The aim is to find, among 9 crystals of three elements, one with a Debye temperature of 185 K within 10 K. Candidates are calculated one after the other with PET-MAD-S 1.6 in UPET. For each candidate, the volume per atom from earlier calculations is given in the table.

```
candidate         structure  volume per atom (Å³)
Mg10Al3Tl                Cm                  21.6
Si4GeC5                 I-4                  10.7
YSc2As3              P4/mmm                  22.1
PbTiO3     cubic perovskite                  12.2
Cu3AsS4               I-42m                  18.2
Cd6Se5S                P3m1                  28.2
NaInF4                 R-3m                  12.7
Cs3RbCl4              Im-3m                  34.5
Al2AsP               P2_1/m                  22.5
```

Since earlier results for crystals of three elements mostly pair a larger volume per atom with a lower Debye temperature, the candidates are chosen accordingly.

A first calculation for Al2AsP gives 425 K. Above the target, the search moves to a larger volume per atom and takes Cd6Se5S (28.2 Å³). This gives 191 K. The crystal matches the target value 185 K within the tolerance, which ends the search.